# Searching crystals that contain silicon for a target heat capacity at 300 K

Target: a heat capacity at 300 K of 21.33 J/(K·mol of atoms), within 0.07 J/(K·mol of atoms). Candidates: 9 crystals that contain silicon. I calculate them one by one with PET-OMAD-S, in UPET.

I start from the volumes per atom calculated earlier for each candidate.

| candidate | structure | volume per atom (Å³) |
|---|---|---|
| LaOs2Si2 | I4/mmm | 17.6 |
| FeSi | P2_13 | 10.7 |
| ZrSiO | P4/nmm | 13.0 |
| YSi | Cmcm | 21.0 |
| Mg2Si | antifluorite | 21.1 |
| NaAlSi | P4/nmm | 20.5 |
| SrCo2Si2 | I4/mmm | 15.9 |
| HfSiO | P4/nmm | 12.8 |
| HfNi2Si2 | I4/mmm | 13.3 |

Previous results for crystals that contain silicon link volume per atom and heat capacity at 300 K. Those with a larger volume per atom mostly have a higher heat capacity at 300 K, and I choose on that basis. First candidate: Mg2Si. Result: 22.86 J/(K·mol of atoms). Too high. Moving to a smaller volume per atom, the next choice is ZrSiO (13.0 Å³), which yields 21.34 J/(K·mol of atoms). This is the crystal I was looking for.